The aim is to find which of 11 crystals of two elements has a bulk modulus of 40 GPa, within 8 GPa. The bulk modulus is calculated for one candidate at a time with PBE in GPAW.

The candidates and their mean nearest-neighbour distances, taken from earlier calculations, are as follows.

| candidate | structure | mean nearest-neighbour distance (Å) |
|---|---|---|
| Li3Ag | Fm-3m | 2.80 |
| NbP | I4_1md | 2.54 |
| Al7Ga | Fm-3m | 2.87 |
| ScBi | rock salt | 3.01 |
| LiBi | P4/mmm | 3.18 |
| SiC2 | P3m1 | 1.73 |
| Ta3Nb | Cmmm | 2.87 |
| Si11Ge | Cm | 2.37 |
| CuIr | P4/mmm | 2.67 |
| InTe | CsCl type | 3.35 |
| ScCu | CsCl type | 2.82 |

Earlier results for crystals of two elements show that a larger mean nearest-neighbour distance mostly goes with a lower bulk modulus. This tendency guided the choice of candidates.

For the first candidate, Ta3Nb, the bulk modulus comes out as 189 GPa. The value exceeds the target. The next candidate therefore has a larger mean nearest-neighbour distance: InTe, at 3.35 Å, which gives 38 GPa. Its value lies within the tolerance, and it is thus the crystal sought.